## Tuning the lattice parameter a of HfTiMo2Si4 (Pmm2) by adjusting the pressure

We want to find the pressure at which HfTiMo2Si4 (Pmm2) has a lattice parameter a of 3.103 Å, allowing a tolerance of 0.002 Å. The calculations use PBEsol in GPAW. The available settings for this search are 0, 1.5, 3, 4.5 and 6 GPa, so the answer has to be taken from these alone.

The first run, at 4.5 GPa, gives 3.111 Å.

Because pressure usually shortens the lattice parameters, a result that is too high tells us which side of the range to try next. We therefore choose 6 GPa and obtain 3.102 Å.

This is within the tolerance of the target, so the search ends here.